This entry finds the share of As replaced by P at which the density of NaScAg2As2 (P-62m) reaches 5.736 g/cm³, within 0.040 g/cm³. Calculations with PBE in GPAW supply each value. Runs are possible at 0, 33.3, 50, 83.3 and 100 % only.

A first run at 0 % returns 5.965 g/cm³.

The first result, from a setting at the end of the range, lies above the target. The remaining settings all lie on one side, and the search picks 33.3 % from them. This run returns 5.711 g/cm³. This result is close enough to 5.736 g/cm³, and the search ends after two runs.